# Search over pressure for a target density in HfAl2SnO6 (P4/mmm)

At which pressure does HfAl2SnO6 (P4/mmm) attain a density of 7.650 g/cm³, within 0.010 g/cm³? The question was addressed by a series of AM05 calculations in VASP 6.6.1. Of all conceivable settings, runs are possible only at 0, 2, 4 and 6 GPa.

Starting at 2 GPa gave 7.516 g/cm³.

As the result is too low and pressure raises the density, the search was moved accordingly. With 6 GPa, 7.651 g/cm³ was obtained.

With this result inside the tolerance, the search was concluded after two runs.